# InSbTe3 (single layer): share of Te replaced by Se required for a specified formation energy

The formation energy of InSbTe3 (single layer) depends on the share of Te replaced by Se, and PBE runs in Quantum ESPRESSO 7.5 are used to find where it reaches -0.263 eV/atom, within 0.010 eV/atom. The set of permitted settings is limited to 0, 33.3, 50, 83.3 and 100 %.

The initial run is made at 0 % and gives -0.182 eV/atom.

With the first run at an end of the range and its value too high, only one direction is left to explore. The workflow continues with 50 %: -0.263 eV/atom.

The target of -0.263 eV/atom is met within the tolerance after two runs.